Which of the films that contain nickel reaches the wanted net spin moment per atom

This section follows a search through 8 films that contain nickel for a net spin moment per atom of 0.542 μB, with a tolerance of 0.060 μB, where each candidate was calculated in turn with PW91 in FLEUR. The crystal structures used here had been relaxed beforehand with PBEsol. Earlier calculations give the density of states near the Fermi level of every candidate, and these values are collected in the following table.

| candidate | crystal structure | film | DOS within 0.2 eV of the Fermi level (states/eV per atom) |
|---|---|---|---|
| Co2Ni2Cu(001) | – | 12 Å, Co at the surface | 1.112 |
| FeNi3Pt(100) | – | 7 Å, Pt at the surface | 1.127 |
| Ni2Cu3(111) | – | 10 Å, Ni at the surface | 0.967 |
| Fe2Ni3(100) | – | 7 Å, Fe at the surface | 1.034 |
| Fe2CoNi(110) | P4/mmm | 8.1 Å | 0.785 |
| Ni2Rh3(111) | – | 11 Å, Ni at the surface | 1.787 |
| FeNi(110) | P4/mmm | 7.0 Å | 1.044 |
| FeNi3(111) | Cu3Au type | 6.0 Å | 0.961 |

The choice of candidates was guided by a trend seen earlier for films that contain nickel: where the density of states near the Fermi level is higher, the net spin moment per atom is mostly smaller. The search begins with Ni2Cu3(111), which gives a net spin moment per atom of 0.102 μB. To raise the value, the search moves to a lower density of states near the Fermi level and takes Fe2CoNi(110) (0.785 states/eV per atom), which gives 1.985 μB. A linear estimate from the two latest results places the target near a density of states near the Fermi level of 0.924 states/eV per atom, so FeNi3(111), whose density of states near the Fermi level of 0.961 states/eV per atom is the closest among those remaining, is next. It gives 1.209 μB. No untried candidate lies in the range where the search now points. The results so far, read together with the guiding rule, indicate a density of states near the Fermi level between 0.961 states/eV per atom and 0.967 states/eV per atom for the wanted crystal, and every candidate not yet computed lies outside it. The search therefore concludes here, with Ni2Cu3(111) at 0.102 μB as the closest result.